Calculations with LAK in VASP are made, one candidate after another, to find which of 16 crystals of space group C2/c reaches a band gap of 1.688 eV within 0.200 eV. The crystal structures had previously been relaxed with r2SCAN, and these calculations were made on the relaxed structures.

The candidates, together with their known mean atomic mass, are as follows:

```
candidate	mean atomic mass (u)
NaCdBO3	32.37
YScSi2O7	27.46
NiSi	43.39
Ta2O5	63.13
Pd3Ir	127.87
BiO2	80.33
YSc2In2N5	47.85
YTaO4	55.64
ZrTi2N3	38.16
Hf4CN3	96.00
Ge2SnO6	40.00
FeSbO2F2	41.27
Ag2Au	137.57
NaMgBO3	17.68
AgAuPt	166.64
Sr2InPd2	100.58
```

Within crystals of space group C2/c, earlier calculations show that a smaller band gap mostly accompanies a higher mean atomic mass. Candidates are chosen with this in mind.

1. The first candidate is NaCdBO3, for which the band gap comes out as 2.824 eV.
2. This is too high, so a crystal with a higher mean atomic mass is taken next: YTaO4, whose mean atomic mass is 55.64 u. It gives 4.790 eV.
3. For YTaO4, the value departs from the target rather than approaching it, which shows that the mean atomic mass is not all that matters. The search goes on. Being too high, this result points to a crystal with a higher mean atomic mass. The choice falls on Pd3Ir (127.87 u), which yields 0.000 eV.
4. The last two results, joined by a straight line, suggest a mean atomic mass of about 102.42 u. Among the candidates not yet calculated, Sr2InPd2 (100.58 u) is closest. It gives 0.000 eV.
5. Being too low, this result points to a crystal with a lower mean atomic mass. The choice falls on Ta2O5 (63.13 u), which yields 3.819 eV.
6. A straight line through the preceding two results points to a mean atomic mass of about 84.03 u. The candidate nearest this value is BiO2 (80.33 u), for which 1.715 eV is obtained.

Since this result is within the tolerance, the crystal in question is the one looked for.